**A search among crystals that contain zirconium for a chosen formation energy**

The search covered 8 crystals that contain zirconium, and the aim was a formation energy of -1.77 eV/atom, within 0.06 eV/atom. The formation energy was obtained for each candidate in turn with PET-OMat-S in UPET 0.3.1.

Earlier calculations had already given the volume per atom for every candidate. These values are collected below.

| candidate | structure | volume per atom (Å³) |
|---|---|---|
| ZrHfCo4Si4 | C2/m | 13.457 |
| Zr3HfTiN5 | Imm2 | 11.586 |
| ZrTi2Si2Ge | Cmmm | 16.400 |
| Zr3TiRe8 | P3m1 | 17.309 |
| Zr6C5N | C2/m | 12.915 |
| Zr3HfTi2N4 | Cm | 13.532 |
| Zr3Ti2N5 | Immm | 11.183 |
| SrZrZn4Sb4 | P2/m | 25.525 |

Among crystals that contain zirconium, a larger volume per atom had mostly gone with a higher formation energy in earlier results. The choice of candidates followed this trend.

1. The first candidate was Zr3TiRe8, whose formation energy came out at -0.34 eV/atom.
2. This was too high, so a crystal with a smaller volume per atom was taken next: Zr3HfTiN5, whose volume per atom was 11.586 Å³. It gave -1.79 eV/atom.

The search ended with Zr3HfTiN5, whose value of -1.79 eV/atom was close enough to -1.77 eV/atom.